We are looking among 11 crystals of three elements for one with a minimum direct gap of 1.635 eV, give or take 0.200 eV. Each candidate is calculated separately with revPBE in GPAW. Before these calculations, the structures had been relaxed with PBE.

The mean atomic mass of each candidate is already known and listed here.

```
candidate         structure  mean atomic mass (u)
TiSnO4               Pmn2_1                    38
Y2Si2O7                C2/m                    31
Ag2BrCl                R-3m                    83
GaPSe4                  I-4                    69
ZnAl2O4              spinel                    26
CaTiO3     cubic perovskite                    27
LiZnF3                 Cmcm                    26
Pb6Te5O                C2/m                   158
Mg6TeSe5               P3m1                    56
Sb4Te5Se               C2/m                   120
CdBi2S4               I-42d                    94
```

We can use what is known for crystals of three elements. In earlier results, those with a higher mean atomic mass mostly had a smaller minimum direct gap, so that is how we pick. First up is Pb6Te5O, which gives 0.690 eV. Too low, which points to a lower mean atomic mass. Sb4Te5Se, at 120 u, gives 0.183 eV. The result for Sb4Te5Se moved away from the target, against the rule of thumb, so mean atomic mass is not all that counts. We continue. Since that is too low, we choose Ag2BrCl, with a lower mean atomic mass of 83 u, and obtain 0.871 eV. Drawing a line through the last two points, the target sits near a mean atomic mass of 42 u. TiSnO4 comes closest with 38 u and gives 1.772 eV. That is close enough to 1.635 eV. This crystal is the answer, and the search took four runs.